Finding a crystal with a given interlayer binding energy among sheets that contain tellurium

Aim: among 8 sheets that contain tellurium, find one with an interlayer binding energy of 0.351 J/m², within 0.008 J/m². Candidates are calculated one by one with rVV10 in the unnamed plane-wave code. Known layer spacing per candidate, taken from previous calculations:

```
candidate                         form  layer spacing (Å)
BiSbTeSe2      turned 180°, Se over Se              10.89
GaGeSbTe4      turned 180°, Te over Ga              14.16
SnBiSbTe4      turned 180°, Te over Bi              14.29
SnSb2Te4       turned 180°, Te over Te              15.14
GePbTeSe2         parallel, Se over Pb              10.21
WTeSe       parallel, Se over a hollow               6.90
GeBi2Te3Se        parallel, Se over Bi              14.42
As2Te2S         turned 180°, Te over S               9.79
```

The choice of candidate relies on earlier results for sheets that contain tellurium, in which a larger layer spacing mostly came with a lower interlayer binding energy. First candidate: GePbTeSe2, with an interlayer binding energy of 0.559 J/m². Since the value is above the target, GeBi2Te3Se follows, with its larger layer spacing of 14.42 Å. It gives 0.354 J/m². This crystal is the one sought. Search complete.